The aim here is a density of 7.78 g/cm³ for TaNbO4 (Cmmm), accurate to 0.01 g/cm³, and the setting to vary is the pressure. All runs use SevenNet-l3i5 in SevenNet 0.13.0. We should keep in mind that runs can only be made at the following settings: 0, 3, 6 and 9 GPa.

A first run at 6 GPa yields 7.87 g/cm³. The value so far is too high. Since pressure raises the density, the next setting should lie on the side this indicates, and so we take 3 GPa, which gives 7.78 g/cm³. The result is close enough to the target of 7.78 g/cm³, and no further runs are needed.